The question was at which biaxial strain in the (001) plane the minimum direct gap of K2BrCl (P4/mmm) reached 4.72 eV, within 0.01 eV. We answered it with PBEsol calculations in Quantum ESPRESSO 7.5. Runs were possible only at -1, 0, +1 and +2 %.

The search began at 0 %, which gave 4.67 eV.

The result fell short. We needed a second point, so we ran at +1 %. The value was 4.63 eV.

Fitting a straight line to the last two points gave about −1.2 %. At −1 %, the nearest available setting, the value was 4.72 eV.

That fell within the tolerance. No further run was needed.